We search 14 films that contain tellurium for an electron affinity of 2.7 eV, with a tolerance of 0.1 eV, calculating one candidate at a time with HSE06 in VASP. Each crystal structure was first relaxed with PBE, and the calculations were then performed on the relaxed structures. The following table gives the band gap for each candidate, as found in earlier calculations.

| candidate | crystal structure | film | band gap (eV) |
|---|---|---|---|
| ZnHg2Te3(010) | Imm2 | 13.7 Å | 1.19 |
| Mg2Sn2TeSeC2(11-20) | – | 8 Å, Se at the surface | 0.29 |
| Ge2SnTe3(010) | Cm | 8.6 Å | 1.15 |
| ZnTe(11-20) | wurtzite | 4.4 Å | 3.51 |
| Al4TeC2S(11-20) | – | 7 Å, S at the surface | 1.82 |
| Zn3Te2S(100) | I-4m2 | 4.2 Å | 2.75 |
| Sn4PbTe5(110) | I4/mmm | 6.4 Å | 1.10 |
| P2Te3(010) | Pnma | 5.8 Å | 0.61 |
| CdTe(110) | zinc blende | 7.0 Å | 2.23 |
| Sc2GeTe4(100) | I-4m2 | 8.9 Å | 1.17 |
| Ge3TeSeS(010) | Cm | 4.0 Å | 1.63 |
| CdHg2Te2S(11-20) | P3m1 | 9.1 Å | 1.56 |
| Pb5TeS4(010) | C2/m | 6.5 Å | 0.72 |
| Ca2TeSe(11-20) | R-3m | 6.5 Å | 1.79 |

Previous work on films that contain tellurium shows that a larger band gap mostly comes with a smaller electron affinity, which gives us a sensible order in which to try the candidates.

The search begins with Sc2GeTe4(100), for which the result is 3.9 eV. Since the value is too high, we try Zn3Te2S(100), whose band gap is larger at 2.75 eV. The result is 3.0 eV. A straight line through the last two results puts the target at a band gap of about 3.28 eV. Of the remaining candidates, ZnTe(11-20) comes nearest (3.51 eV), and it gives 2.7 eV. The target of 2.7 eV is met within the tolerance, so this is the crystal we wanted.